At which pressure does the lattice parameter c of MgZnSe2 (R-3m) come to 18.785 Å, within 0.007 Å? We settle this by calculations with PBE in GPAW 26.7.0. Calculations are available only at the following settings: 0, 0.5, 1 and 1.5 GPa.

Starting at 0 GPa, the result is 18.828 Å.

The value so far is too high. Since pressure usually shortens the lattice parameters, the next setting to try is 1 GPa, which gives 18.736 Å.

A straight line through the last two runs reaches the target at about 0.47 GPa. The nearest available setting is 0.5 GPa, which gives 18.781 Å.

That is close enough to the target of 18.785 Å, and the search stops.

The following table gathers the runs described in this section, arranged in the order in which they were performed.

\begin{tabular}{lr}
\hline
pressure (GPa) & c (Å) \\
\hline
0 & 18.828 \\
1 & 18.736 \\
0.5 & 18.781 \\
\hline
\end{tabular}